We look for the biaxial strain in the (100) plane at which ZrTiSe4 (P2/m) has a strain normal to the plane of -0.350 %. A deviation of up to 0.070 % is accepted. Each run is a PBE+D3(BJ) calculation with VASP. The list of possible settings is fixed: -1.5, -0.75, +0.75 and +1.5 %. Runs at other settings are not possible.

We start at -0.75 %. The result is 0.385 %. The search stands at a value that is too high. It is known that a crystal that is stretched in a plane usually gets thinner across it. Following that, the next setting is +0.75 %. It gives -0.379 %.

This value is close enough to the target of -0.350 %. The search took two runs. Interpolated between the runs, the setting for exactly -0.350 % is about +0.693 %.